Picking one of the crystals that contain gold by its transverse speed of sound

Which of 14 crystals that contain gold has a transverse speed of sound of 1.98 km/s, within 0.06 km/s? The transverse speed of sound is calculated with PBEsol in VASP, one candidate at a time.

Below, the candidates are listed with their known mean atomic masses.

| candidate | structure | mean atomic mass (u) |
|---|---|---|
| Ga2Au | CdI2 type | 112 |
| ZnAu3 | Cu3Au type | 164 |
| Nb7Au | Im-3m | 106 |
| Cu6AuPd | Fm-3m | 86 |
| TaAu3Te2Se2 | Cmm2 | 148 |
| CaAuBi | half-Heusler | 149 |
| NaAgAu2F8 | I422 | 56 |
| In2Au | antifluorite | 142 |
| AuF | I4_1/amd | 108 |
| RbK2Au3Sb2 | R3m | 125 |
| MnZn2Au | P4/mmm | 96 |
| AlCd2AuTe4 | I-42m | 120 |
| ScAuSi | half-Heusler | 90 |
| InCuAu2 | P4/mmm | 143 |

Earlier results for crystals that contain gold show that those with a higher mean atomic mass mostly have a lower transverse speed of sound. This guides the choice of the next candidate.

First calculated: AlCd2AuTe4, giving 1.63 km/s.

That is below the target, so the next candidate has a lower mean atomic mass: MnZn2Au, at 96 u. It gives 1.96 km/s.

That matches the target 1.98 km/s within the tolerance, and the search ends after two runs.